Minimum direct gap of ZrHfO4 (Pmmn) as a function of biaxial strain in the (001) plane

For ZrHfO4 (Pmmn), the biaxial strain in the (001) plane is sought that gives a minimum direct gap of 4.06 eV to within 0.02 eV. Each setting is evaluated with PBEsol in VASP 6.6.1. Runs can be carried out at -2, -1, 0, +1 and +2 %, and at no other settings.

At 0 %, the initial calculation yields 4.18 eV.

Because the value exceeds the target and one run gives no direction, the next calculation is made at +1 %, with the result 4.06 eV.

In total two runs were needed, as this result falls within the tolerance.